**Search over strain along [0001] under uniaxial stress for a given band gap of Na3LiS4 (P-6m2)**

Aim: find the strain along [0001] under uniaxial stress at which the band gap of Na3LiS4 (P-6m2) reaches 2.269 eV, within 0.008 eV. Calculations with HSE06@PBE in GPAW answer this. These calculations start from structures relaxed with another method, PBEsol. Calculations can be done at -3, -2, -1 and 0 % and at no other setting.

Start at 0 %. The run gives 2.216 eV. Run 1 was at an end of the available range. The value was too low. The search continues on the one remaining side. Setting -1 % gives 2.268 eV. The target 2.269 eV is met within the tolerance. The search ends here.